The strain along [100] under uniaxial stress at which InPb4Te5 (I4/mmm) has a density of 7.634 g/cm³ (tolerance 0.004 g/cm³) is determined from a series of MACE-MPA-0 calculations with MACE. Calculations are available only at -3, -2, -1 and 0 %.

The search begins at 0 % with a result of 7.579 g/cm³. The result is too low. The next setting, -1 %, was taken on the side indicated by the fact that stretching a crystal usually lowers its density. It gave 7.605 g/cm³. By a linear estimate from the two latest runs, the target lies at about -2.1 %. The run is made at -2 %, the nearest possible setting, and gives 7.632 g/cm³. This is within the tolerance of the target, and the search ends.